**Screening crystals of space group I4/mmm for a chosen formation energy**

Which of 10 crystals of space group I4/mmm has a formation energy of -0.81 eV/atom, within 0.10 eV/atom? The formation energy is calculated with revPBE in SIESTA, one candidate at a time.

The table lists the volume per atom of each candidate from earlier calculations.

```
candidate	volume per atom (Å³)
Sr2VO4	13.7
InSn3	29.2
LaPd2As2	20.6
Al2Mo	15.6
Ti2W3	16.7
Sr3Mo2O7	14.0
Nb4SiCN2	12.7
BaRu2P2	20.5
Sc4AlN5	11.2
Sr3Hf2O7	15.3
```

Earlier results for crystals of space group I4/mmm show that those with a larger volume per atom mostly have a higher formation energy. This guides the choice.

The first candidate is Sc4AlN5, with a formation energy of -1.77 eV/atom.

The value is too low, so Sr3Hf2O7 is tried next for its larger volume per atom of 15.3 Å³. It gives -3.23 eV/atom.

Sr3Hf2O7 does not follow the rule of thumb: its result is further from the target. Other factors besides the volume per atom play a part, and the search continues. To raise the value, the next candidate is InSn3, with a larger volume per atom of 29.2 Å³. It gives 0.07 eV/atom.

This is more than the target, which points toward a smaller volume per atom. LaPd2As2, with 20.6 Å³, gives -0.87 eV/atom.

This is the crystal that was looked for, and the search ends.